For BaTiSnPbO6 (F-43m), the strain along [001] under uniaxial stress is sought at which the band gap amounts to 3.16 eV, with a tolerance of 0.01 eV. Calculations with mBJ in VASP 6.6.1 serve to find it. The structures used here had previously been relaxed with PBE. The settings open to calculation are restricted to -2.4, -1.2, 0, +1.2 and +2.4 %.

A first calculation is made at -2.4 %, giving 3.21 eV. A value that is too high was obtained in the first run, which used the end point of the range of settings. The remaining settings all lie on one side of it, and 0 % is taken next. It gives 3.16 eV. Since this falls within the tolerance, the search is complete, two runs having been made.